At which biaxial strain in the (0001) plane does the volume per atom of MgZnO2 (P3m1) reach 11.821 Å³, give or take 0.010 Å³? Calculations with WC in Quantum ESPRESSO can answer that. Only -2.25, -1.5, -0.75 and 0 % are available as settings for the runs.

At −0.75 %, the first calculation comes out at 11.780 Å³.

Physics gives a clear hint here, since stretching a crystal usually gives it more volume. As the value so far is too low, the next step is 0 %, which yields 11.849 Å³.

The target of 11.821 Å³ turns out to lie in a gap between two neighbouring settings, −0.75 % and 0 %. Neither result is within the tolerance, so no setting qualifies. The closer one is 0 %, with 11.849 Å³, and a straight-line estimate between them places the target at about −0.30 %.